# Determination of the strain along [100] under uniaxial stress that gave Al3CoPtIr (P4mm) the wanted uniaxial stress

At which strain along [100] under uniaxial stress does the uniaxial stress of Al3CoPtIr (P4mm) come to -0.93 GPa, within 0.10 GPa? PET-OMat-S calculations in UPET were used to find out. Only the settings -1.6, -0.8, +0.8 and +1.6 % were available for runs.

A first calculation at -1.6 % returned -2.11 GPa. Because more stretching needs more tensile stress, and because the value so far was too low, the search continued with +0.8 %. This run gave 0.41 GPa. A linear estimate from the last two results put the target at about -0.48 %. The run was made at -0.8 %, the closest setting, and gave -0.90 GPa. This was within the tolerance, and the search ended after three runs.

The runs described above are listed below in the order in which they were carried out.

\begin{tabular}{lr}
\hline
strain (\%) & uniaxial stress (GPa) \\
\hline
-1.6 & -2.11 \\
0.8 & 0.41 \\
-0.8 & -0.90 \\
\hline
\end{tabular}